## Locating the biaxial strain in the (11-20) plane at which Nb4CN3 (P-3m1) attains a given density

To establish the biaxial strain in the (11-20) plane that gives Nb4CN3 (P-3m1) a density of 8.352 g/cm³ (tolerance 0.010 g/cm³), a series of PBE calculations was performed with SIESTA. Runs are available at -2.4, -1.6, -0.8 and 0 % and at no other settings.

We began at -1.6 %, which yielded 8.270 g/cm³. The value obtained so far was too low. Since stretching a crystal usually lowers its density, the next run used -2.4 %, which gave 8.359 g/cm³. With this value inside the tolerance, the search was concluded.